Target: a lattice parameter c of 6.033 Å within 0.006 Å for ScGaO3 (C2/m). Variable: share of O replaced by N. Calculations: MACE-MPA-0, MACE 0.3.16. Restriction: the setting is limited to 0, 5.56, 8.33 and 16.67 %.

At 16.67 %, the first run gives 6.134 Å. Since the first run already sat at an end of the range and came out too high, every remaining candidate lies on one side of it. Next: 5.56 %. Result: 6.036 Å. The target is 6.033 Å, and this result is within the tolerance. Total: two runs.